This search looks for the biaxial strain in the (100) plane that brings the maximum zone-centre phonon frequency without LO shift of SnSiO4 (Cmmm) to 997.9 cm⁻¹ within 5.0 cm⁻¹, using LAMMPS 22 Jul 2025 with rigid-ion Morse. Calculations are possible at -4.5, -3, -1.5 and 0 %, and at no other settings.

We start at -1.5 % and get 965.2 cm⁻¹. That is too low, and one run does not tell us which way to go, so we try 0 % next. It gives 938.8 cm⁻¹.

Drawing a straight line through the last two points puts the target near -3.4 %. We run at -3 %, the closest setting we can use, and get 998.2 cm⁻¹. This is within the tolerance of the target, so the search stops here.